15 crystals that contain hydrogen are candidates. Target net spin moment per atom: 0.68 μB, within 0.02 μB. Each is calculated in turn with PBE in GPAW. From earlier calculations, the candidates have the following volumes per atom.

| candidate | volume per atom (Å³) |
|---|---|
| ZrVH3 (Cmcm) | 8.850 |
| TiFeH2 (Pmma) | 7.831 |
| FeCu2H6 (Fm-3m) | 6.389 |
| CsNaMnH6 (F-43m) | 16.700 |
| K2FeAuH6 (P4/mmm) | 12.544 |
| K2LiFeH6 (P4/mmm) | 11.881 |
| MnHI (P6_3/mmc) | 25.888 |
| NiH2SeO5 (C2/c) | 10.758 |
| HfVH3 (Cmcm) | 8.702 |
| TiHI (P6_3/mmc) | 24.874 |
| CoH2SeO5 (C2/c) | 11.152 |
| MnH4Cl2O2 (C2/m) | 14.209 |
| CoRuH3 (Cmcm) | 6.950 |
| MgMnSn2H6 (Amm2) | 12.135 |
| K2OsH5Br (I4mm) | 18.325 |

Among crystals that contain hydrogen, a larger volume per atom has mostly gone with a larger net spin moment per atom in earlier results. The choice follows this. CsNaMnH6 first: 0.33 μB. The value lies below the target, and a candidate with a larger volume per atom is taken: MnHI (25.888 Å³), which gives 1.66 μB. The last two results, joined by a straight line, reach the target at a volume per atom of approximately 19.118 Å³. The next candidate is therefore K2OsH5Br (18.325 Å³), giving 0.22 μB. The result is too low, so TiHI follows, its volume per atom larger at 24.874 Å³. Result 0.67 μB. That meets the target. The search ends with this crystal after four runs.